Setting the volume per atom of NbAlRu2 (P4/mmm) through the biaxial strain in the (100) plane

The volume per atom of NbAlRu2 (P4/mmm) is to be brought to 14.211 Å³, within 0.010 Å³. The required biaxial strain in the (100) plane is found by runs with AM05, done in VASP. Runs are possible only at -1.5, -1, -0.5 and 0 %.

The first run is made at 0 %. It gives 14.306 Å³. -0.5 % is chosen next. The reason is that the current value is too high and stretching a crystal usually gives it more volume. The run at -0.5 % gives 14.217 Å³. With this, the tolerance is met after two runs. No further runs are made.